Control of the in-plane stress of Ba4CaO5 (I4/mmm) by biaxial strain in the (100) plane

At which biaxial strain in the (100) plane does the in-plane stress of Ba4CaO5 (I4/mmm) reach 0.8 GPa, within 0.2 GPa? We answer this with PBE calculations in VASP 6.6.1. The accessible settings are restricted to -1.6, -0.8, +0.8 and +1.6 %.

The run at -0.8 % returns -1.0 GPa. With the value too low, the next step follows from physics: more stretching needs more tensile stress. Hence +1.6 %, giving 1.8 GPa. From a straight line through the last two points, the target lies near +0.74 %. The run at +0.8 %, closest to it, yields 0.9 GPa. With this result within tolerance, the search for 0.8 GPa ends.